We seek the biaxial strain in the (0001) plane at which the mean nearest-neighbour distance of Li2TaNbO6 (R3) reaches 1.985 Å within 0.002 Å, using calculations with SevenNet-l3i5 in SevenNet 0.13.0. The accessible settings are limited to -1.5, -0.75, 0, +0.75 and +1.5 %.

The calculation at +1.5 % comes first and gives 1.988 Å. +0.75 % is chosen next because the value is too high and stretching a crystal usually moves its atoms apart. It gives 1.980 Å. Between the neighbouring settings +0.75 % and +1.5 % the result passes the target of 1.985 Å, yet neither run is within tolerance. The nearest result is 1.988 Å, from +1.5 %. Interpolating linearly gives about +1.22 % for the target.